At which biaxial strain in the (010) plane does the in-plane stress of Pt3IrSi4 (Pm) come to 6.36 GPa, within 0.60 GPa? We answer this with PET-MAD-S 1.6 calculations in UPET 0.3.1. Calculations are available only at -2.4, -1.2, +1.2 and +2.4 %.

At -1.2 %, the first calculation yields -3.20 GPa. It is known that more stretching needs more tensile stress. As the result was too low, the search moved to +1.2 % and obtained 3.28 GPa. From the last two runs, a linear estimate puts the target at about +2.3 %. The closest available setting is +2.4 %, which gives 6.28 GPa. The target of 6.36 GPa is thus met within the tolerance, and the search stops here.